**Tuning the minimum direct gap of LaYO3 (P-3m1) through the biaxial strain in the (0001) plane**

The aim of this part of the work was to locate the biaxial strain in the (0001) plane for which the minimum direct gap of LaYO3 (P-3m1) equals 6.573 eV within a tolerance of 0.020 eV. The calculations were carried out with PBE0@PBE in GPAW 26.7.0. The crystal structures used in these calculations had been relaxed beforehand with PBEsol. Since runs are possible only at -3, -1.5, 0, +1.5 and +3 %, the answer is restricted to these values.

The search started from 0 %, which gives a value of 6.477 eV.

The result lies below the target. Because one run alone does not indicate the direction of change, we carried out a second calculation at −1.5 %, which yields 6.569 eV. The result is thus within the tolerance, and the search concluded after two runs in total.